The search covers 16 tin-doped crystals and seeks a substitution energy of 6.8 eV, within 0.3 eV. Each step is one r2SCAN calculation in VASP. The distance to the site's neighbours of each candidate is known from earlier calculations and listed below.

| candidate | crystal structure | defect | mean distance to neighbours (Å) |
|---|---|---|---|
| ZnTe | zinc blende | Sn-doped, cell of 32 atoms | 3.025 |
| ZrTiPt2Si2 | Pmn2_1 | Sn-doped, cell of 24 atoms | 2.758 |
| TiH2 | fluorite | Sn-doped, cell of 48 atoms | 2.579 |
| NbAlRu2 | Heusler | Sn-doped, cell of 32 atoms | 2.720 |
| Al2Ga3As2P3 | Cm | Sn-doped, cell of 30 atoms | 2.571 |
| La2BiO2 | I4/mmm | Sn-doped, cell of 25 atoms | 3.934 |
| Al2Hg3S6 | R3 | Sn-doped, cell of 33 atoms | 2.617 |
| Sc2Si2O7 | Fd-3m | Sn-doped, cell of 44 atoms | 2.087 |
| TiNbAlC | P-6m2 | Sn-doped, cell of 32 atoms | 2.994 |
| GaHO2 | Pmn2_1 | Sn-doped, cell of 32 atoms | 2.166 |
| AlCdAsSe | R3m | Sn-doped, cell of 28 atoms | 2.723 |
| K2BaMgP2O8 | P-3m1 | Sn-doped, cell of 42 atoms | 1.937 |
| HgTe | zinc blende | Sn-doped, cell of 32 atoms | 2.717 |
| NbPO5 | P4/nmm | Sn-doped, cell of 28 atoms | 2.030 |
| AlGa3In4N8 | P3m1 | Sn-doped, cell of 48 atoms | 2.074 |
| InAlN2 | P3m1 | Sn-doped, cell of 36 atoms | 2.076 |

For tin-doped crystals, a larger distance to the site's neighbours has mostly gone with a lower substitution energy in earlier results, and the choice follows this.

For Sn-doped ZrTiPt2Si2, the first candidate, the substitution energy is 1.7 eV.

The result is below the target. A smaller distance to the site's neighbours is needed, so Sn-doped NbPO5 (2.030 Å) comes next and gives 6.8 eV.

This is the crystal sought, and the search stops here after two runs.